### The pressure at which Al4Sb2AsP (Pmm2) reaches a target maximum zone-centre phonon frequency without LO shift

We ask at which pressure the maximum zone-centre phonon frequency without LO shift of Al4Sb2AsP (Pmm2) reaches 449.16 cm⁻¹ within 3.00 cm⁻¹, and answer this with PET-MAD-S 1.6 calculations in UPET. We compute this quantity only at 0, 2, 4 and 8 GPa.

The first run, at 2 GPa, gives 399.32 cm⁻¹.
A second run at 0 GPa gives 382.47 cm⁻¹. It is needed because the first value is too low and one run does not show which way to move.
Drawing a straight line through the two latest results places the target at about 7.9 GPa. At the nearest setting, 8 GPa, we find 447.37 cm⁻¹.
With this value inside the tolerance around the target of 449.16 cm⁻¹, the search concludes.